## Tuning the volume per atom of YSc3O6 (R3) through the share of Sc replaced by Lu

At which share of Sc replaced by Lu does YSc3O6 (R3) attain a volume per atom of 13.06 Å³ within 0.10 Å³? I address this question with PBEsol in GPAW. Only the settings 0, 33.3, 66.7 and 100 % could be computed, so the answer has to be chosen from among them.

I begin at 100 %, where I find 14.38 Å³. I began at an extreme of the setting range and obtained a value above the target. That left settings on one side only, and I continued with 66.7 %, which yielded 14.00 Å³. The change was in the right direction yet too small. I move further, to 33.3 %, and obtain 13.13 Å³. This is close enough to 13.06 Å³ to meet the tolerance, and I stopped there.